The biaxial strain in the (0001) plane at which the mean nearest-neighbour distance of BiSb3Te4Se2 (R3m) reaches 2.9944 Å, within 0.0010 Å, is sought here by calculations with PBE+D3(BJ) in VASP 6.6.1. The settings considered here are restricted to 0, +1, +2 and +3 %.

The first run, at 0 %, yields 2.9850 Å. It is known that stretching a crystal usually moves its atoms apart. With the current value too low, the calculation was therefore repeated at +2 %, which yielded 3.0036 Å. From a straight line through the two most recent results, the target is expected at about +1.0 %. The run is made at +1 %, the nearest available setting, and gives 2.9942 Å. This lies within the tolerance, and the search was concluded after three runs.

For reference, the runs discussed above are collected in the table below in the sequence in which they were carried out.

```
strain (%),mean nearest-neighbour distance (Å)
0,2.9850
2,3.0036
1,2.9942
```